For ZrTiS4 (P-4m2), the density depends on pressure. Which value gives 4.51 g/cm³, within 0.02 g/cm³? LDA calculations in CP2K 2026.2 decide. Each run must use one of the listed settings. These are 0, 4, 8, 12 and 16 GPa.

First try: 4 GPa. This gives 4.17 g/cm³. Here the result is too low. It is known that pressure raises the density. Following this, we try 8 GPa. It yields 4.30 g/cm³. Draw a straight line through the last two results. It hits the target at about 14.5 GPa. We run the nearest setting, 16 GPa, and get 4.52 g/cm³. This is within the tolerance. The search ends.

For reference, every run is listed below in sequence.

```
pressure (GPa),density (g/cm³)
4,4.17
8,4.30
16,4.52
```